What share of V replaced by Mo gives V3Ge (Pm-3n) the lattice parameter a we want?

At which share of V replaced by Mo does the lattice parameter a of V3Ge (Pm-3n) reach 4.7147 Å, give or take 0.0020 Å? Calculations with PBEsol in the unnamed plane-wave code can answer that. Only 0, 4.17, 8.33 and 16.67 % are available as settings for the runs.

To begin with, a run at 0 % gives 4.7043 Å. The opening run sat at one end of the range of settings, and its value was too low. With only one direction left to explore, we move to 8.33 %, which produces 4.7219 Å. The last two runs, joined by a straight line, reach the target at roughly 4.9 %. So the next run is at 4.17 %, the nearest setting available, giving 4.7133 Å. This is close enough to the target of 4.7147 Å, and the search stops.